### Which of the crystals that contain arsenic meets a set density

Using VASP 6.6.1 with PBE, we calculate the density of 12 crystals that contain arsenic one at a time, until one reaches 3.9 g/cm³ within 0.1 g/cm³.

Known values of mean atomic mass for all candidates:

| candidate | structure | mean atomic mass (u) |
|---|---|---|
| Mn2AsCl | P-6m2 | 55.1 |
| InTlAs2 | P-4m2 | 117.3 |
| Al3As2P | C222 | 43.6 |
| BaFe2As2 | I4/mmm | 79.8 |
| KCa4AsO3 | P-6m2 | 35.8 |
| AlGa2BAs4 | Pm | 59.6 |
| Mn4SbAs3 | P-6m2 | 70.8 |
| AlB3As2P2 | R3m | 33.9 |
| AlCo2Ag2As | P3m1 | 72.6 |
| Al5Sb3As2 | R3m | 65.0 |
| AlGaAsN | I-4m2 | 46.4 |
| Pb3As4P2I4 | P3m1 | 114.7 |

The choice is guided by earlier results for crystals that contain arsenic: where the mean atomic mass is higher, the density is mostly higher as well. We start with Pb3As4P2I4, which gives 4.7 g/cm³. Above target, so we choose a lower mean atomic mass. BaFe2As2 (79.8 u) gives 6.6 g/cm³. The rule of thumb fails for BaFe2As2, whose result moved away from the target. Mean atomic mass is not everything, so we keep going. With the result too high, we turn to AlB3As2P2, which has a lower mean atomic mass (33.9 u). Result: 3.8 g/cm³. That matches the target of 3.9 g/cm³, and the search among crystals stops here.